## Selecting a crystal by ionisation energy from films that contain oxygen

We search 10 films that contain oxygen for an ionisation energy of 5.91 eV, within 0.10 eV, running PBE in Quantum ESPRESSO 7.5 on a single candidate at each step. The table below collects the mean nearest-neighbour distance of the candidates from earlier calculations.

\begin{tabular}{lrrr}
\hline
candidate & crystal structure & film & mean nearest-neighbour distance (Å) \\
\hline
TiSiO4(110) & I4\_1md & 8.8 Å & 1.7638 \\
ZrSnO4(001) & I4\_1/amd & 3.4 Å & 1.8305 \\
RbLaO2(11-20) & R-3m & 5.6 Å & 2.4800 \\
ZnBeO2(110) & I-42d & 9.1 Å & 1.7004 \\
La2O3(0001) & P-3m1 & 18.5 Å & 2.4424 \\
Sr2HfTiO6(100) & I4/m & 5.7 Å & 2.0267 \\
InCu3O2(100) & P2 & 4.6 Å & 1.9222 \\
Ti2N2O(010) & Cc & 5.2 Å & 1.8762 \\
NaAgO(110) & half-Heusler & 4.0 Å & 2.1301 \\
GeSnO4(001) & P2\_1/c & 7.7 Å & 1.8675 \\
\hline
\end{tabular}

Earlier results for films that contain oxygen show that those with a larger mean nearest-neighbour distance mostly have a lower ionisation energy. This guides the choice of the next candidate.

For the first candidate, ZrSnO4(001), the calculation yields an ionisation energy of 6.40 eV. Since the value is too high, the next choice is Ti2N2O(010), with a larger mean nearest-neighbour distance of 1.8762 Å. The calculation returns 5.84 eV. The search therefore ends with this crystal as the one sought.